GaInN2 (P-4m2): finding the biaxial strain in the (001) plane that gives a chosen mean nearest-neighbour distance

The task is to find the biaxial strain in the (001) plane that gives GaInN2 (P-4m2) a mean nearest-neighbour distance of 2.008 Å, to within 0.001 Å. The mean nearest-neighbour distance is calculated with PBEsol in VASP. Only the settings -3, -2, -1 and 0 % can be computed.

At 0 %, the calculation yields 2.014 Å. At this stage the value is too high. Because stretching a crystal usually moves its atoms apart, the search moves to -1 %. The result is 2.008 Å. This meets the target of 2.008 Å within the tolerance. The search stops after two runs.